Using PBE+D3(BJ)+U in VASP, we calculate the band gap of one candidate after another from 12 crystals that contain selenium until one comes within 0.080 eV of 0.714 eV. The following table shows the volume per atom of the candidates, as found in earlier calculations.

| candidate | volume per atom (Å³) |
|---|---|
| Hg4Se3S (P-43m) | 28.618 |
| ZnCdSeS (P3m1) | 23.514 |
| Mg4Se3S (P-43m) | 24.868 |
| MgZn3Cd2Se3S3 (P31m) | 23.042 |
| MgZn3Cd2Se6 (P31m) | 24.887 |
| MgZnSeS (P3m1) | 22.219 |
| MgZnSe2 (P3m1) | 24.035 |
| ZnCdSe2 (P3m1) | 25.362 |
| Mg2Zn3CdSe3S3 (P31m) | 22.612 |
| Cd4Se3S (P-43m) | 27.787 |
| Zn4Se3S (P-43m) | 21.391 |
| ZnHgSe2 (R3m) | 25.688 |

The choice is guided by earlier results for crystals that contain selenium, in which those with a larger volume per atom mostly have a smaller band gap.

The first candidate is MgZn3Cd2Se3S3, whose band gap comes out as 1.134 eV.

As the result lies above the target, the next choice is MgZnSe2, with a larger volume per atom of 24.035 Å³. It gives 1.896 eV.

Contrary to the rule of thumb, MgZnSe2 takes us further from the target. Clearly volume per atom is not the only factor, and we continue. Since the value exceeds the target, the next candidate should have a larger volume per atom. This is Cd4Se3S, at 27.787 Å³, which yields 0.673 eV.

This crystal is therefore the one we were looking for, and no further candidates need checking.